Which of the crystals that contain magnesium has the wanted density

We look for a density of 5.4 g/cm³, within 0.1 g/cm³, among 17 crystals that contain magnesium. Each candidate gets its own rigid-ion Morse calculation in LAMMPS 22 Jul 2025. Each candidate's mean atomic mass is already available. The table shows it:

| candidate | structure | mean atomic mass (u) |
|---|---|---|
| MgZnO2 | P-6m2 | 30.4 |
| MgNiO2 | P-6m2 | 28.7 |
| Mg2ZnO3 | P2_1/m | 27.0 |
| Mg2TiO4 | spinel | 22.9 |
| MgZnSn2O6 | Pmc2_1 | 42.3 |
| Mg3ZnSi2O8 | R-3m | 23.0 |
| MgZnSiO4 | Cm | 26.0 |
| Mg2GeO4 | P-3m1 | 26.5 |
| Mg3ZnSn2O8 | Pm | 36.0 |
| MgGe3O7 | C2 | 32.2 |
| BaSr2MgSn2O8 | P-3m1 | 50.2 |
| CaMgO2 | Fd-3m | 24.1 |
| Mg4SiGe2SnO12 | P1 | 29.1 |
| Mg4ZrGeO8 | C2/m | 27.8 |
| MgSi2SnO7 | C2 | 28.3 |
| CaMg3O4 | Pm-3m | 22.1 |
| Mg4SiSnO8 | F-43m | 26.6 |

Earlier work on crystals that contain magnesium links mean atomic mass to density. A higher mean atomic mass mostly comes with a higher density. The choice of candidates follows this.

1. Mg3ZnSi2O8 is calculated first and gives 4.0 g/cm³.
2. Since the result is too low, the next choice is Mg3ZnSn2O8, with a higher mean atomic mass of 36.0 u. The calculation gives 5.4 g/cm³.

Its result meets the target of 5.4 g/cm³. This crystal is the answer.